Which of these 13 crystals of space group Immm has a longitudinal speed of sound of 8.9 km/s? We accept anything within 0.2 km/s and check candidates one by one with MACE-MPA-0 calculations in MACE 0.3.16. The table below gives the mean atomic mass of each candidate, which we know in advance.

```
candidate,mean atomic mass (u)
Si2GeSnO8,31.29
LuTiB4,44.35
Mg2NiO3,25.88
Hf3CN2,95.92
CoNi2Ge6,68.01
VCrB4,24.36
Li2PtO2,48.19
Ta2NbC3,81.81
CoNi5Pt2,92.82
Nb2CoSi2,60.18
Co4Rh,67.73
Ir3RuO8,67.14
Y3SbP2,75.07
```

To choose the next candidate, we lean on earlier results for crystals of space group Immm, which show that those with a higher mean atomic mass mostly have a lower longitudinal speed of sound.

We begin with Hf3CN2. The calculation gives 6.3 km/s.

With the value below the target, Nb2CoSi2 is tried next for its lower mean atomic mass of 60.18 u. The result is 7.4 km/s.

As the result falls short of the target, LuTiB4, with a lower mean atomic mass of 44.35 u, is calculated next and gives 8.6 km/s.

This is below the target. The next crystal is Si2GeSnO8, whose mean atomic mass of 31.29 u is lower. It gives 8.8 km/s.

That settles it: this is the crystal we were looking for, found after four runs.